The task is to find, among 10 films with (110) faces that contain nitrogen, a crystal whose surface energy is 1.3 J/m². A deviation of 0.1 J/m² is allowed. The calculations use PET-OMat-S in UPET 0.3.1, one crystal after another. Start with what is known. Earlier calculations give the following mean nearest-neighbour distances for the candidates.

| candidate | crystal structure | film | mean nearest-neighbour distance (Å) |
|---|---|---|---|
| SrCaN(110) | P2/m | 6.3 Å | 2.378 |
| V2N(110) | I4_1/amd | 7.0 Å | 1.912 |
| TaNbN2(110) | Cmc2_1 | 12.3 Å | 2.177 |
| YScInN3(110) | I4mm | 9.4 Å | 2.253 |
| Y2Sc3N5(110) | I4/mmm | 7.0 Å | 2.238 |
| Sc3Ga2N5(110) | I4/mmm | 4.4 Å | 2.114 |
| Sc2InN3(110) | I4/mmm | 4.6 Å | 2.176 |
| ScInN2(110) | P4/mmm | 11.5 Å | 2.256 |
| Ta2CN(110) | Cmc2_1 | 4.1 Å | 2.104 |
| TiN(110) | rock salt | 7.4 Å | 2.030 |

Earlier results for films with (110) faces that contain nitrogen show that those with a larger mean nearest-neighbour distance mostly have a lower surface energy. We use this to choose the next candidate. For SrCaN(110), the first candidate, we get 0.4 J/m². Too low. We move to a smaller mean nearest-neighbour distance and choose TaNbN2(110) (2.177 Å). This gives 2.6 J/m². The last two results define a straight line. On it, the target falls at a mean nearest-neighbour distance of about 2.296 Å. ScInN2(110) comes closest, with 2.256 Å, and gives 0.9 J/m². Fit a straight line to the last two results. The target then lies at a mean nearest-neighbour distance of roughly 2.237 Å. So we take Y2Sc3N5(110), whose mean nearest-neighbour distance is 2.238 Å. It gives 1.0 J/m². Summary of the search. Lower bound on the mean nearest-neighbour distance: 2.177 Å. Upper bound: 2.238 Å. Both bounds follow from the results so far and the search rule. Untried candidates in this range: none. Closest result: Y2Sc3N5(110), with 1.0 J/m².